Task: among 12 crystals that contain cadmium, find one with a volume per atom of 23.0 Å³ (tolerance 0.7 Å³). Method: PBE, in VASP, one candidate per run.

Known in advance, the mean atomic mass of every candidate:

```
candidate    structure  mean atomic mass (u)
MnCdTe2         Pmn2_1                   106
Mg2CdAsCl3      P4/mmm                    49
LiInCdNi         F-43m                    73
SmCd4Ni           Cmcm                   110
Sm10Cd3Fe     P6_3/mmc                   135
CdZnS2              Cm                    60
In2Cd3SiO8          Cm                    52
Mn2CdFe4Ge        R-3m                    65
Cd2SnSeS2         P3m1                    81
ZnCdF4        I4_1/amd                    42
InCd3       Cu3Au type                   113
CdIrO3            Cmcm                    71
```

For crystals that contain cadmium, earlier results indicate that mean atomic mass and volume per atom mostly rise together: a higher mean atomic mass usually means a larger volume per atom. The next candidate is picked on this basis.

Run 1, MnCdTe2: 34.1 Å³. Too high, so a crystal with a lower mean atomic mass is next: CdZnS2, with mean atomic mass 60 u. It gives 23.0 Å³. This crystal is the one sought, and the search ends.